Searching films that contain aluminium for a chosen ionisation energy

Among 10 films that contain aluminium, we look for an ionisation energy of 5.490 eV, within 0.040 eV. Calculations with PBEsol+D3 in GPAW handle one candidate at a time. These calculations start from structures relaxed with PBE.

The band gap of every candidate is known from previous calculations. Here they are.

| candidate | crystal structure | film | band gap (eV) |
|---|---|---|---|
| GaAlN2(100) | Pmn2_1 | 9.5 Å | 2.3 |
| GaAlAs2(11-20) | – | 10 Å, As at the surface | 0.8 |
| Al2O3(0001) | R-3c | 6.6 Å | 4.9 |
| Al5Ga5As6P4(11-20) | – | 10 Å, P at the surface | 0.8 |
| AlGaInAs3(11-20) | P3m1 | 8.3 Å | 1.1 |
| LiAlO2(001) | P4_12_12 | 4.7 Å | 3.5 |
| Al5Ga5Sb4As6(11-20) | – | 10 Å, Sb at the surface | 0.3 |
| GaAlP2(100) | P-4m2 | 5.8 Å | 0.5 |
| Al3Ga3Sb3As2P(10-10) | P31m | 6.3 Å | 0.4 |
| Al2PN(11-20) | P3m1 | 8.7 Å | 1.0 |

In earlier results for films that contain aluminium, those with a larger band gap mostly had a higher ionisation energy. This rule shapes which candidate comes next. We start with Al2O3(0001). The calculation gives 6.888 eV. That is too high, so the next candidate should have a smaller band gap. The choice is AlGaInAs3(11-20), whose band gap is 1.1 eV. It gives 5.132 eV. The last two results define a straight line. It reaches the target at a band gap of roughly 1.9 eV. GaAlN2(100), at 2.3 eV, is the nearest candidate left, and it gives 5.926 eV. Here the search comes to an end. The results and the guiding rule suggest that the band gap of the wanted crystal lies between 1.1 eV and 2.3 eV. Every untried candidate lies outside that range. The best result, 5.132 eV, belonged to AlGaInAs3(11-20). That closes the search after three runs.